At which biaxial strain in its plane does the mean nearest-neighbour distance of BN (single layer) come to 1.4561 Å, within 0.0020 Å? Calculations with MACE-MPA-0 in MACE answer this. Keep in mind that calculations are possible at -1.5, -0.75, 0, +0.75 and +1.5 % only.

The search begins at 0 %, which gives 1.4439 Å. So far the result is too low, and it is known that stretching a crystal usually moves its atoms apart. The search therefore continues with +1.5 % and obtains 1.4655 Å. A straight line through the last two runs reaches the target at about +0.85 %. The nearest available setting is +0.75 %, which gives 1.4547 Å. This result lies within the tolerance, and the search ends here.